Picking a crystal by electron affinity among films that contain zinc

Here's a search through 13 films that contain zinc for an electron affinity of 4.3 eV (tolerance 0.1 eV). Each electron affinity is a PBEsol calculation in VASP, done one candidate at a time.

Here is the band gap for each candidate, taken from earlier calculations:

| candidate | crystal structure | film | band gap (eV) |
|---|---|---|---|
| Zn5SeS4(100) | Imm2 | 7.7 Å | 2.357 |
| Zn2TeSe(11-20) | R3m | 8.3 Å | 1.728 |
| Zn2GaPN4(100) | I-4 | 8.9 Å | 0.699 |
| Mg2ZnSnO4(110) | I4mm | 8.7 Å | 1.986 |
| ZnCd2SeS2(100) | Imm2 | 4.1 Å | 2.188 |
| Mg4ZnO5(010) | Immm | 4.2 Å | 2.654 |
| Zn2CdTe2Se(11-20) | P3m1 | 6.4 Å | 1.689 |
| Mg5ZnO6(010) | Cmmm | 19.0 Å | 2.363 |
| Zn2PI(11-20) | P3m1 | 6.1 Å | 2.075 |
| ZnCd4Te5(11-20) | R3m | 6.8 Å | 1.551 |
| ZnHg4Te4Se(11-20) | R3m | 9.0 Å | 0.737 |
| ZnHg3Te2Se2(010) | Cm | 6.6 Å | 0.881 |
| ZnP2(001) | P4_12_12 | 13.8 Å | 1.422 |

Earlier results for films that contain zinc show that a larger band gap mostly goes with a smaller electron affinity, so that's a useful guide for picking the next candidate. The first candidate is Zn2TeSe(11-20), and its electron affinity comes out at 3.7 eV. That's too low, so next is a crystal with a smaller band gap: ZnP2(001), at 1.422 eV. It gives 3.6 eV. ZnP2(001) went in the opposite direction to what the band gap suggested, so the band gap is only a rough guide. Since the result is below the target, I picked a crystal with a smaller band gap, ZnHg3Te2Se2(010) with 0.881 eV, and got 4.3 eV. It's within the tolerance, so this is the one. Total: three runs.